**Crystals of space group Amm2 screened by minimum direct gap**

The question is which of 13 crystals of space group Amm2 reaches a minimum direct gap of 0.4 eV to within 0.1 eV. Candidates are calculated one after another with r2SCAN+D3(BJ)-ATM in the unnamed code. Earlier calculations give the following values of mean nearest-neighbour distance for the candidates.

| candidate | mean nearest-neighbour distance (Å) |
|---|---|
| NaLaZr2O6 | 2.13 |
| GaAl3As4 | 2.45 |
| Al4SbAs2P | 2.44 |
| AlGa2InSb4 | 2.67 |
| AlGa2InAs4 | 2.47 |
| SrCaTi2O6 | 2.02 |
| Ba3ZrTi2O9 | 2.14 |
| Ga4SbAs2P | 2.43 |
| RbTaO3 | 2.12 |
| Ga3InAsP3 | 2.38 |
| Ba2TiSnO6 | 2.12 |
| GaIn3As3P | 2.50 |
| AlGa2InP4 | 2.38 |

The choice is guided by earlier results for crystals of space group Amm2: in most of them, a larger mean nearest-neighbour distance is accompanied by a smaller minimum direct gap.

First to be calculated is Ga3InAsP3, with 1.4 eV.

Above target. Next: GaIn3As3P, larger mean nearest-neighbour distance (2.50 Å). Result: 0.4 eV.

This is the crystal that was sought, and the search ends.